This search looks for the pressure at which the mean nearest-neighbour distance of SrCaSi (Pnma) equals 3.063 Å, with a tolerance of 0.007 Å. The calculations are done with r2SCAN in the unnamed plane-wave code. Results can be obtained at 0, 2, 4 and 8 GPa, but not at intermediate settings.

Starting at 0 GPa, the calculation returns 3.113 Å.

It is established that pressure usually brings the atoms closer together. With the value so far too high, the search continues at 2 GPa. The result is 3.068 Å.

The target was 3.063 Å. This result is within the tolerance, so no further run is needed.